## Finding the share of Ni replaced by Pd for a set lattice parameter a in YAlNi (P-62m)

The task is to find the share of Ni replaced by Pd that brings the lattice parameter a of YAlNi (P-62m) to 7.151 Å, within 0.020 Å. Each run uses PBEsol in VASP. Runs are possible at 0, 33.3, 66.7 and 100 % only.

The search begins at 33.3 %, which yields 6.960 Å. That falls short of the target. To learn which way to go, a second run at 100 % follows and returns 7.251 Å. By a linear estimate from the last two runs, the target lies at about 77 %. At the nearest setting, 66.7 %, the result is 7.164 Å. This meets the target: 66.7 % gives 7.164 Å, after three runs.